The aim was a mean nearest-neighbour distance of 2.389 Å for YTaCl8 (P2), to within 0.008 Å, by adjusting the share of Cl replaced by Br. The calculations used PBE+D3(BJ) in GPAW 26.7.0. The available settings are limited to 0, 37.5, 50, 87.5 and 100 %, so the answer has to be taken from among these.

At 50 %, the calculation gives 2.469 Å. Too high, but with only one run the direction is unknown. A run at 100 % gave 2.553 Å. Linearly, the target would be reached at about 2 %. The nearest setting available is 0 %, and it yields 2.389 Å. The result is within the tolerance, which ends the search after three runs.

The full set of runs, in the order in which they were carried out, is given below.

| share replaced (%) | mean nearest-neighbour distance (Å) |
|---|---|
| 50 | 2.469 |
| 100 | 2.553 |
| 0 | 2.389 |